Calculations with PBEsol in VASP determine at which pressure the lattice parameter c of ZrAl3 (I4/mmm) comes to 16.71 Å within 0.03 Å. The available settings are limited to 0, 5, 10 and 15 GPa.

Our starting point is 5 GPa, with a result of 16.93 Å. The current value is too high. Since pressure usually shortens the lattice parameters, the next run uses 15 GPa and gives 16.51 Å. A linear estimate from the last two runs places the target near 10.2 GPa. We run the closest available setting, 10 GPa, and obtain 16.70 Å. This satisfies the tolerance, and the search concludes.

The table that follows gives each run described above, in chronological order.

| pressure (GPa) | c (Å) |
|---|---|
| 5 | 16.93 |
| 15 | 16.51 |
| 10 | 16.70 |